**Matching a target entropy at 298 K within crystals of space group I4_1md**

Task: among 11 crystals of space group I4_1md, find one with an entropy at 298 K of 14 J/(K·mol of atoms), within 1 J/(K·mol of atoms). I compute one candidate at a time, using PBEsol in VASP. I start from the mean nearest-neighbour distances calculated earlier for each candidate.

\begin{tabular}{lr}
\hline
candidate & mean nearest-neighbour distance (Å) \\
\hline
TaAs & 2.5967 \\
RuSiO4 & 1.8041 \\
TaP & 2.5106 \\
NbAs & 2.6032 \\
NbN & 2.2053 \\
WAs & 2.5457 \\
NbP & 2.5172 \\
SiGeO4 & 1.7906 \\
MoP & 2.4386 \\
LaAlGe & 2.7254 \\
YAlGe & 2.6378 \\
\hline
\end{tabular}

Previous results for crystals of space group I4_1md link mean nearest-neighbour distance and entropy at 298 K. Those with a larger mean nearest-neighbour distance mostly have a higher entropy at 298 K, and I choose on that basis.

First candidate: YAlGe. Result: 32 J/(K·mol of atoms). Too high. Moving to a smaller mean nearest-neighbour distance, the next choice is RuSiO4 (1.8041 Å), which yields 12 J/(K·mol of atoms). Too low a result was obtained, and the next candidate, NbN, was picked for its larger mean nearest-neighbour distance of 2.2053 Å. Its result is 14 J/(K·mol of atoms). That matches 14 J/(K·mol of atoms), so the search ends here.